Finding the biaxial strain in the (0001) plane that gives MgZn3Se4 (P3m1) a chosen mean nearest-neighbour distance

We want to find the biaxial strain in the (0001) plane at which MgZn3Se4 (P3m1) has a mean nearest-neighbour distance of 2.4923 Å, give or take 0.0010 Å. The runs use PBE in Quantum ESPRESSO 7.5. For this question the available settings are 0, +1.5, +3 and +4.5 %. Intermediate values cannot be run.

Our starting point is +1.5 %, which gives 2.4996 Å. The result so far is too high, and stretching a crystal usually moves its atoms apart. On that basis the search continues with 0 %, which returns 2.4920 Å. This is within the tolerance, so the search ends here.